**Searching crystals of space group P-4m2 for a given elastic constant C11**

Of 14 crystals of space group P-4m2, one is sought whose elastic constant C11 is 233.64 GPa, within 7.00 GPa. Runs use PET-OMAD-S in UPET, one candidate after another.

Each candidate has a known volume per atom from earlier calculations. They are as follows.

| candidate | volume per atom (Å³) |
|---|---|
| GaBSb2 | 22.72 |
| In2AsP | 26.78 |
| Al2PN | 14.78 |
| Hg2TeSe | 31.71 |
| La2Pd3Pt3 | 17.75 |
| Cd2TeSe | 31.10 |
| GePbC2 | 14.77 |
| GaAlSb2 | 28.83 |
| ZnCd3Te4 | 32.62 |
| MgCd3Te4 | 34.02 |
| AlGa3P4 | 20.20 |
| Zn2TeSe | 25.13 |
| Zr2Al3Ga3 | 16.68 |
| MgHgS2 | 23.81 |

For crystals of space group P-4m2, earlier results link a larger volume per atom with a lower elastic constant C11 in most cases. That trend steers the choice of candidate.

For GaAlSb2, the first candidate, the elastic constant C11 is 90.02 GPa.

Below the target, so the search moves to a smaller volume per atom. GePbC2, with 14.77 Å³, gives 268.64 GPa.

On a linear estimate the target needs a volume per atom of about 17.53 Å³. Among the remaining candidates, La2Pd3Pt3 is closest at 17.75 Å³. Its result is 205.56 GPa.

Joining the last two points with a straight line gives a volume per atom near 16.42 Å³. Zr2Al3Ga3, with 16.68 Å³, is nearest among the rest and gives 149.00 GPa.

This breaks the rule of thumb, as Zr2Al3Ga3 lies further from the target. Volume per atom is not everything, so the search carries on. Since the value is too low, Al2PN is chosen for its smaller volume per atom of 14.78 Å³. Its result is 231.24 GPa.

Having found the crystal that meets the target, the search stops after five runs.